### Adjusting biaxial strain in the (0001) plane in Li2Ta3NbAg2O12 (R3) until the volume per atom matches the target

Using PET-OMat-S in UPET, I vary the biaxial strain in the (0001) plane until the volume per atom of Li2Ta3NbAg2O12 (R3) is 12.18 Å³ to within 0.02 Å³. For this, I am restricted to runs at -1.6, -0.8, 0, +0.8 and +1.6 %.

First setting tried: 0 %. Result: 11.92 Å³. So far the result is too low. I know that stretching a crystal usually gives it more volume, so the next setting to try was +0.8 %. It gave 12.04 Å³. Drawing a straight line through the last two points puts the target near +1.73 %. At +1.6 %, the nearest available, the result is 12.17 Å³. Close enough to 12.18 Å³. Search done.